### Determination of the share of Se replaced by S that yields a target volume per atom in GeSnTeSe (R3m)

The aim is to identify the share of Se replaced by S for which GeSnTeSe (R3m) exhibits a volume per atom of 26.4 Å³ within 0.1 Å³. The calculations employ PBEsol as implemented in the unnamed code. In the present work, only the settings 0, 33.3, 66.7 and 100 % were accessible to calculation.

The search starts at 100 % and returns 25.1 Å³. A result that is too low at the outermost setting leaves only one direction open. The subsequent run therefore used 66.7 %, for which the value was 25.5 Å³. The last step went in the right direction but not far enough, so the next run is made further on, at 0 %. It gives 26.4 Å³. The value thus meets the target of 26.4 Å³ within the stated tolerance, and the search ends here after three runs.

All runs described above are collected in the table below, in chronological order.

| share replaced (%) | volume per atom (Å³) |
|---|---|
| 100 | 25.1 |
| 66.7 | 25.5 |
| 0 | 26.4 |